**Screening crystals that contain antimony for a target minimum direct gap**

Among 9 crystals that contain antimony, we search for one with a minimum direct gap of 2.1 eV within 0.1 eV, calculating each candidate separately with PBE in CP2K 2026.2.

Before starting, we collect the volume per atom of each candidate from earlier calculations in a table.

| candidate | structure | volume per atom (Å³) |
|---|---|---|
| PbSbAsO6 | P312 | 14.5 |
| Al3Sb2P | P3m1 | 27.0 |
| Al2Ga2Sb3As | Cm | 28.6 |
| GaB2Sb2As | Imm2 | 20.2 |
| ScNiSb | half-Heusler | 19.2 |
| Al2SbP | R3m | 25.4 |
| YGeSbS4 | I-4m2 | 24.0 |
| TaFeSb | half-Heusler | 17.7 |
| Al2BiSb | R3m | 31.7 |

Here we rely on earlier results for crystals that contain antimony, in which a larger volume per atom mostly goes together with a smaller minimum direct gap.

1. For Al2BiSb, the first candidate, the result is 0.3 eV.
2. Too low, then. Next is TaFeSb, whose volume per atom of 17.7 Å³ is smaller, and it yields 1.4 eV.
3. As the value falls short of the target, the next candidate should have a smaller volume per atom. This is PbSbAsO6, at 14.5 Å³, which gives 2.1 eV.

Since this crystal meets the target, the search is complete after three runs.